Among 11 crystals that contain silicon, we seek one whose minimum direct gap equals 6.766 eV within 0.090 eV. The minimum direct gap is computed with r2SCAN in VASP, for a single candidate per run. Structural relaxation was done beforehand, with PBEsol. The following table gives the known mean atomic mass of the candidates.

| candidate | structure | mean atomic mass (u) |
|---|---|---|
| Mg2SiSnO6 | R3 | 29 |
| LuNbSi2O8 | I-4m2 | 38 |
| Hf3SiO8 | Cmmm | 58 |
| HfSiGeN4 | Pm | 48 |
| Si3Ge2Sn | P3m1 | 58 |
| SiSn3C4 | P-43m | 54 |
| Na2ZnSiO4 | C222_1 | 25 |
| SiP2O7 | P6_3/m | 20 |
| Ge2SiN4 | spinel | 33 |
| Zr3Si3N8 | R3 | 34 |
| SiGe5N8 | I-4 | 36 |

Previous results for crystals that contain silicon suggest a rule we can use here: a higher mean atomic mass mostly comes with a smaller minimum direct gap. We pick candidates accordingly. We begin with LuNbSi2O8. Result: 3.406 eV. The result is below the target. We therefore choose a candidate with a lower mean atomic mass, namely Na2ZnSiO4 (25 u), and obtain 3.974 eV. The value falls short of the target. A candidate with a lower mean atomic mass is SiP2O7 (20 u), and its result is 6.821 eV. The search is complete: this is the crystal we were after, found after three runs.